Of 12 films with (001) faces, which reaches an ionisation energy of 6.9 eV (tolerance 0.2 eV)? Each candidate is calculated in turn with revPBE in GPAW. The crystal structures were relaxed beforehand with PBEsol. Band gap of each candidate, from earlier calculations:

```
candidate      crystal structure                     film  band gap (eV)
Sc3Al2N5(001)                  –  11 Å, Al at the surface          0.295
Al3In2N5(001)                  –  10 Å, In at the surface          0.282
ZrO2(001)                 P2_1/c                    7.8 Å          3.967
Si(001)                     C2/m         14.1 Å, H-capped          0.812
Sc2Al3N5(001)                  –  10 Å, Sc at the surface          0.474
Mg2Cd3O5(001)                  –  12 Å, Mg at the surface          0.620
Ga2O3(001)                  C2/m                   11.3 Å          1.190
SnTe(001)              rock salt                    6.3 Å          0.622
Ba2SnO4(001)              I4/mmm                   19.9 Å          2.468
SiGeN2O(001)                P2_1                   14.4 Å          2.837
PbS(001)               rock salt                   17.7 Å          0.991
Cd2As3I(001)                C2/c                    7.8 Å          0.383
```

Among films with (001) faces, those with a larger band gap have mostly had a higher ionisation energy in earlier results. The choice follows this trend.

Starting with Mg2Cd3O5(001), the ionisation energy comes out as 4.8 eV.

A larger band gap should raise the result. Candidate Ba2SnO4(001) (2.468 eV) gives 3.6 eV.

Ba2SnO4(001) does not follow the rule of thumb: its result is further from the target. Other factors besides the band gap play a part. Being below the target, this result points to a crystal with a larger band gap. ZrO2(001), whose band gap is 3.967 eV, gives 7.0 eV.

That matches the target within tolerance. The search ends with this crystal.